Our target is a volume per atom of 13.21 Å³ for InN (wurtzite), within 0.20 Å³, and the setting to vary is the share of In replaced by Ga. Each run is a PET-MAD-S 1.6+D3(BJ) calculation in UPET 0.3.1. The calculations can only be run at a fixed set of settings, however: 0, 16.7, 50, 83.3 and 100 %.

Starting at 100 %, we obtain 11.27 Å³. The search began at an extreme setting, and the result came out too low. That leaves settings on one side only. Trying 50 % next gives 13.19 Å³. Close enough to the target of 13.21 Å³, that result ends the search.